The task is to find the biaxial strain in the (0001) plane that gives Ti4CN3 (R-3m) a volume per atom of 9.455 Å³, to within 0.020 Å³. The volume per atom is calculated with PET-OMAD-S in UPET. The available runs are limited to -0.75, 0, +0.75 and +1.5 %.

We begin at 0 %. The result is 9.420 Å³.

At this stage the value is too low. Because stretching a crystal usually gives it more volume, the search moves to +0.75 %. The result is 9.508 Å³. No available setting meets the target of 9.455 Å³. The two neighbouring settings 0 % and +0.75 % give results on either side of it. Both miss the tolerance. The nearest result is that of 0 %, which gives 9.420 Å³. Linear interpolation places the target at about +0.30 %.